# Picking from crystals of two elements by volume per atom

Candidates are 13 crystals of two elements. Want volume per atom at 12.91 Å³, within 0.80 Å³. PBE+D4 in VASP 6.6.1, one at a time. Known mean atomic mass for each candidate:

<table>
<tr><th>candidate</th><th>structure</th><th>mean atomic mass (u)</th></tr>
<tr><td>Ni3Si</td><td>Cu3Au type</td><td>51.0</td></tr>
<tr><td>MoSe2</td><td>P6_3/mmc</td><td>84.6</td></tr>
<tr><td>CdSe</td><td>wurtzite</td><td>95.7</td></tr>
<tr><td>MgC2</td><td>P4_2/mnm</td><td>16.1</td></tr>
<tr><td>Bi4Te3</td><td>R-3m</td><td>174.1</td></tr>
<tr><td>TiSi2</td><td>Fddd</td><td>34.7</td></tr>
<tr><td>HfB2</td><td>P6/mmm</td><td>66.7</td></tr>
<tr><td>MgO</td><td>rock salt</td><td>20.2</td></tr>
<tr><td>CoSi2</td><td>fluorite</td><td>38.4</td></tr>
<tr><td>GeSe</td><td>Pnma</td><td>75.8</td></tr>
<tr><td>MnAs</td><td>NiAs type</td><td>64.9</td></tr>
<tr><td>TmS</td><td>rock salt</td><td>100.5</td></tr>
<tr><td>In3Se</td><td>Cu3Au type</td><td>105.9</td></tr>
</table>

Among crystals of two elements, earlier results link a higher mean atomic mass to a larger volume per atom in most cases. The choice follows this.

1. MgO first. Result: 9.38 Å³.
2. Under target, so higher mean atomic mass next. Candidate CoSi2, mean atomic mass 38.4 u. Result: 12.45 Å³.

CoSi2: 12.45 Å³. On target. Finished.